**Screening crystals that contain indium for a wanted effective hole mass**

Using SIESTA with PBEsol, candidates among 9 crystals that contain indium are calculated one by one until one has an effective hole mass of 0.9 mₑ, within 0.1 mₑ.

Listed here: band gap for every candidate, taken from earlier calculations.

| candidate | structure | band gap (eV) |
|---|---|---|
| Al3InP4 | I-42m | 1.546 |
| Sc5InN6 | C2/m | 0.578 |
| YSc2InN4 | C2/m | 0.830 |
| AlGaInAs3 | C222_1 | 0.588 |
| InB5N6 | P31m | 4.453 |
| In2CdSe4 | I-4 | 0.813 |
| YScInN3 | I4mm | 0.542 |
| Al4In4Sb5As3 | Pmm2 | 0.331 |
| GaIn4As2P3 | I-4m2 | 0.315 |

Guide for the choice: in earlier results for crystals that contain indium, band gap and effective hole mass mostly rise together.

Beginning with Al4In4Sb5As3 gives 0.1 mₑ. The result is below target. Next comes InB5N6, whose band gap is larger at 4.453 eV, and it gives 0.9 mₑ. It meets the target of 0.9 mₑ. This is the crystal sought.